**The surface energy across films that contain zinc and the search for a chosen value**

The aim is to identify, among 12 films that contain zinc, one with a surface energy of 0.947 J/m² within 0.030 J/m², and to this end the candidates are calculated one at a time with MACE-MPA-0 in MACE 0.3.16.

Previous calculations supply the mean nearest-neighbour distance of all candidates considered here, which are listed in the following table.

```
candidate         crystal structure    film  mean nearest-neighbour distance (Å)
ZnHgS2(11-20)                   R3m   7.9 Å                                2.381
Zn2SeS(11-20)                   R3m   5.9 Å                                2.342
Zn2SiO4(010)                   Pbam   4.7 Å                                1.834
Zn3CdHg2Se6(010)                 Cm  19.0 Å                                2.525
Mg3ZnO4(110)                 P4/mmm  10.6 Å                                2.123
ZnCdSe2(11-20)                  R3m   6.3 Å                                2.494
Mg2ZnSi3N6(010)                  Cm  13.8 Å                                1.781
MgZnCd2S4(11-20)               P3m1   6.0 Å                                2.413
MgZn5O6(100)                     C2   9.7 Å                                1.955
MgZnCd2Te4(010)                  Cm   9.2 Å                                2.734
NbZn2Fe(110)                 P4/mmm   5.8 Å                                2.598
ZnF2(110)                    rutile  13.3 Å                                2.026
```

Among films that contain zinc, a larger mean nearest-neighbour distance has mostly gone together with a lower surface energy in earlier results, which provides a guide for the search.

1. The first candidate is Zn3CdHg2Se6(010), and its surface energy is calculated to be 0.152 J/m².
2. The result is too low, so a candidate with a smaller mean nearest-neighbour distance is needed, and MgZn5O6(100), at 1.955 Å, gives 0.941 J/m².

MgZn5O6(100) meets the target with 0.941 J/m², and the search ends after two runs.